### The band gap of crystals that contain nitrogen and the search for a given value

Among 13 crystals that contain nitrogen, I looked for one with a band gap of 2.79 eV, within 0.10 eV, calculating the band gap with PBE0 in PySCF 2.15.1 for one candidate at a time. For the structures themselves, I relied on an earlier relaxation with PBEsol.

The mean atomic mass is already known for every candidate and is listed below:

```
candidate,mean atomic mass (u)
ScAlGaN3 (P3m1),30.6
GaB2PN2 (P3m1),25.1
YSc2InN4 (C2/m),43.7
BN (wurtzite),12.4
ScGaInN3 (P3m1),45.3
InBN2 (P-4m2),38.4
YAlN2 (P3m1),36.0
InN (wurtzite),64.4
GaInN2 (P-4m2),53.1
ScBN2 (P3m1),20.9
ScB3N4 (P3m1),16.7
ScAlBN3 (P3m1),20.8
ZnGeN2 (P3m1),41.5
```

In earlier results for crystals that contain nitrogen, the mean atomic masses and band gaps mostly move in opposite directions, a higher mean atomic mass going with a smaller band gap. I used this when choosing among the candidates.

The first calculation, for ScBN2, gave 3.89 eV. As the value was too high, I moved to ScAlGaN3, whose mean atomic mass of 30.6 u is higher. It gave 3.30 eV. A straight line through the last two results puts the target at a mean atomic mass of about 39.0 u. Of the candidates left, InBN2 comes nearest, at 38.4 u, and it gave 2.76 eV. This is the crystal sought. The search took three runs in total.